Adjustment of thickness of a film with (010) faces to set the minimum direct gap of Ca2PbO4 (Pbam)

Target: a minimum direct gap of 1.765 eV for Ca2PbO4 (Pbam), to within 0.005 eV. Variable: thickness of a film with (010) faces. Calculations: PBE, VASP 6.6.1. Calculations are available only at 5, 9.9, 14.9 and 19.8 Å.

An initial calculation at 19.8 Å gives 1.686 eV. Run 1 was placed at a boundary setting and returned a value below the target. All remaining candidates lie on one side of it. The next run, at 9.9 Å, returned 1.766 eV. This is within the tolerance of the target, and the search ends.